A crystal with a set effective hole mass, sought among crystals that contain selenium

Sought: which of 11 crystals that contain selenium has an effective hole mass of 0.19 mₑ, within 0.01 mₑ. The effective hole mass is calculated with WC in GPAW, one candidate at a time.

Known band gap of the candidates, from previous calculations:

```
candidate           band gap (eV)
Ga2TeSeS (Cc)               1.681
AlCu2BSe4 (I-4)             1.345
Mg2HgTe2Se (I-4m2)          0.783
GaCu2BSe4 (I-4)             0.861
GeSe2 (I-42d)               1.234
ScPSe2S2 (C2)               0.816
Zn3CdSe3S (R3m)             1.070
Zn3SeS2 (I-4m2)             1.683
InCu2BSe4 (I-4)             0.553
Zn4TeSe2S (Pm)              0.669
BaSe (CsCl type)            1.041
```

Previous results for crystals that contain selenium indicate that a larger band gap mostly comes with a larger effective hole mass. Candidates were chosen with this in mind. For GaCu2BSe4, taken first, the effective hole mass is 0.37 mₑ. The value lies above the target. A smaller band gap is therefore sought, and Zn4TeSe2S, at 0.669 eV, gives 0.24 mₑ. The last two results, joined by a straight line, point to a band gap of about 0.595 eV. Nearest among those left is InCu2BSe4 (0.553 eV), which gives 0.19 mₑ. With this, a crystal matching the target of 0.19 mₑ is identified. The search ends here.